## Finding the biaxial strain in the (100) plane that gives Sr2SnO4 (I4/mmm) a chosen volume per atom

We searched for the biaxial strain in the (100) plane that gave Sr2SnO4 (I4/mmm) a volume per atom of 14.54 Å³, within 0.05 Å³. The calculations used rigid-ion Morse in LAMMPS. The available settings were -2.4, -1.2, 0, +1.2 and +2.4 %. No others could be used.

The first run was at -1.2 %. It gave 14.77 Å³. Stretching a crystal usually gives it more volume. The value so far was too high, so this fixed the side to search. We ran -2.4 % and obtained 14.52 Å³. This was within the tolerance. The search stopped. Interpolating between the runs, exactly 14.54 Å³ would have been reached at about -2.30 %.